Using PBE in CP2K 2026.2, we calculated the effective hole mass for one candidate at a time in order to find which of 9 crystals that contain yttrium reaches 0.61 mₑ within 0.06 mₑ. The crystal structures used in these calculations had previously been relaxed with r2SCAN.

Values of minimum direct gap for each candidate, taken from earlier calculations, are listed below.

<table>
<tr><th>candidate</th><th>minimum direct gap (eV)</th></tr>
<tr><td>YHf2TaO8 (I-4)</td><td>4.04</td></tr>
<tr><td>YNbO4 (Cmmm)</td><td>2.43</td></tr>
<tr><td>LaYH6O6 (P-6)</td><td>3.92</td></tr>
<tr><td>Y3Al4N7 (C2/m)</td><td>1.77</td></tr>
<tr><td>La2YAl3O9 (P-3m1)</td><td>3.44</td></tr>
<tr><td>Y3Ga4N7 (C2/m)</td><td>1.77</td></tr>
<tr><td>Y2Mg3Sb4 (P-43m)</td><td>1.42</td></tr>
<tr><td>LuYTa2O8 (C2)</td><td>4.22</td></tr>
<tr><td>Y2Mg3Bi4 (P-43m)</td><td>1.25</td></tr>
</table>

The selection relied on a trend seen in earlier results for crystals that contain yttrium, in which a larger minimum direct gap usually accompanies a larger effective hole mass.

For the first candidate, Y2Mg3Sb4, the calculation gave 0.34 mₑ. With the result below the target, the search moved to Y3Al4N7, whose minimum direct gap is larger at 1.77 eV, and obtained 0.61 mₑ. This crystal thus satisfies the target of 0.61 mₑ and concludes the search.